We look for a crystal with an electron affinity of 4.57 eV, give or take 0.02 eV, among 9 films that contain phosphorus. The calculations use PBE in GPAW and are done for one candidate at a time. The structures were not relaxed with the same method: that step was done earlier with PBEsol.

Before the search, we gather the band gap of each candidate from earlier calculations into a table.

```
candidate         crystal structure    film  band gap (eV)
AlP(110)                zinc blende   7.7 Å           1.43
GaInP2(100)                  Pmn2_1   4.0 Å           2.02
AlGaIn2P4(010)                   Cm   4.0 Å           2.01
Al3In2P5(100)                  Imm2   4.0 Å           2.12
AlGa2P2N(100)                  Imm2   7.2 Å           0.51
Al2In3As2P3(010)                 Cm   8.2 Å           1.31
AlInP2(010)                  Pmc2_1  20.8 Å           1.44
AlInAsP(010)                     Pm  18.4 Å           0.99
Al2GaAs2P(100)                 Imm2   4.0 Å           1.87
```

Among films that contain phosphorus, a larger band gap mostly goes with a smaller electron affinity, according to earlier results. This helps us choose the next candidate. Starting with Al2In3As2P3(010), we find an electron affinity of 3.86 eV. Since the value is too low, we look for a smaller band gap. AlGa2P2N(100), at 0.51 eV, gives 4.57 eV. That matches the target of 4.57 eV, and the search is complete.